Question: which of 9 crystals that contain germanium has a band gap of 3.94 eV, within 0.10 eV? The band gap is calculated for one candidate at a time, with HSE06@PBE in GPAW 26.7.0. The crystal structures were relaxed beforehand with PBE.

The mean atomic mass, already known, is listed for each candidate:

```
candidate       structure  mean atomic mass (u)
HfSiGe2N4O2            P1                 43.99
Ge2SnSe3               Cm                 83.48
Ge2TeSe              R-3m                 87.96
K4GeCS6             P-62m                 36.12
TaInGe2O6          P4/mmm                 53.70
SiGe3O8              Pmm2                 31.16
CaMgGe       half-Heusler                 45.67
In4SiGe3O14          R-3m                 42.24
Hf2GeSnO8            Immm                 56.36
```

Guide for the choice: in earlier results for crystals that contain germanium, a higher mean atomic mass mostly comes with a smaller band gap.

The first calculation, for Ge2TeSe, gives 0.61 eV. The result is below target. Next comes In4SiGe3O14, whose mean atomic mass is lower at 42.24 u, and it gives 2.75 eV. To bring the value up, SiGe3O8 is chosen (mean atomic mass 31.16 u, lower). Result: 3.89 eV. That matches. Search done after three runs.